This entry records the search for the pressure at which the volume per atom of ZnSi2GeN4 (I-4) reaches 10.81 Å³, within 0.02 Å³. Each run is a PBEsol calculation performed in Quantum ESPRESSO 7.5. Calculations are available only at the following settings: 0, 1.5, 3 and 6 GPa.

At 0 GPa, the initial calculation yields 11.18 Å³.

So far the result is too high. It is known that pressure lowers the volume per atom. The search therefore moves to 1.5 GPa, which yields 11.08 Å³.

The straight line defined by the last two runs meets the target at approximately 5.6 GPa. The next run is therefore made at 6 GPa, the nearest available setting, giving 10.82 Å³.

With this result inside the tolerance, the search is complete after three runs.